**Control of the band gap of SrTiO3 (cubic perovskite) by biaxial strain in the (001) plane**

The question was at which biaxial strain in the (001) plane the band gap of SrTiO3 (cubic perovskite) comes to 1.735 eV, within 0.006 eV. We answered it with WC calculations in FLEUR. The geometries come from an earlier relaxation with PBE. The calculations are limited to 0, +0.8, +1.6 and +2.4 %.

We started at +2.4 % and obtained 1.662 eV. The search began at an extreme setting. That run gave a value below the target. All remaining candidates therefore lie on one side. The next run, at +1.6 %, gives 1.696 eV. A linear estimate from the last two runs places the target near +0.68 %. We used the nearest available setting, +0.8 %, and obtained 1.735 eV. This lies within the tolerance of the target value. No further runs are needed.

The table below lists all runs described above in the order in which they were performed.

<table>
<tr><th>strain (%)</th><th>band gap (eV)</th></tr>
<tr><td>2.4</td><td>1.662</td></tr>
<tr><td>1.6</td><td>1.696</td></tr>
<tr><td>0.8</td><td>1.735</td></tr>
</table>